Goal: find the pressure at which SiC (P6_3mc) has a density of 3.31 g/cm³, give or take 0.01 g/cm³. Method: PBEsol in Quantum ESPRESSO. For this check, the available settings are 0, 2, 4 and 6 GPa, so the answer has to come from one of those.

First run at 0 GPa: 3.22 g/cm³.
Pressure raises the density. Given that the value is too low, 2 GPa is the sensible next setting, and it gives 3.25 g/cm³.
The last two runs, joined by a straight line, hit the target at roughly 6.0 GPa. 6 GPa is the nearest setting I can use, and it gives 3.31 g/cm³.
So 6 GPa it is, with 3.31 g/cm³, close enough to 3.31 g/cm³. That took three runs.